# Density of ZrAg (P4/nmm) as a function of strain along [110] under uniaxial stress

At what strain along [110] under uniaxial stress does the density of ZrAg (P4/nmm) equal 8.489 g/cm³ to within 0.007 g/cm³? This is determined by PBEsol calculations in VASP. The set of permitted settings is restricted to 0, +1.2, +2.4 and +3.6 %.

Run 1: at +2.4 %, result 8.445 g/cm³.

The setting +1.2 % is chosen next, since the value so far is too low and stretching a crystal usually lowers its density. The calculation at +1.2 % gives 8.489 g/cm³.

The deviation from 8.489 g/cm³ is within the tolerance. The search is complete after two runs.